**A target minimum direct gap among crystals of space group F-43m**

The question here is which of 9 crystals of space group F-43m has a minimum direct gap of 5.623 eV, within 0.100 eV. The minimum direct gap is calculated with PBE+rVV10L in VASP 6.6.1, one candidate at a time. Before the search, we already know the mean atomic mass of each candidate, as listed below.

| candidate | mean atomic mass (u) |
|---|---|
| SiCO4 | 17.35 |
| SnSiO4 | 35.13 |
| SiGeO4 | 27.45 |
| TiSiO4 | 23.32 |
| LiLu4InS8 | 77.01 |
| LiLu4AlS8 | 70.73 |
| Si5GeN8 | 23.22 |
| Si5PbN8 | 32.83 |
| HfSiO4 | 45.10 |

The choice is guided by what earlier results show for crystals of space group F-43m: where the mean atomic mass is higher, the minimum direct gap is mostly smaller.

First we calculate SnSiO4, which gives 2.806 eV.

The value lies below the target. The next candidate, SiCO4, has a lower mean atomic mass of 17.35 u and yields 5.578 eV.

This crystal meets the target of 5.623 eV, and the search stops after two runs.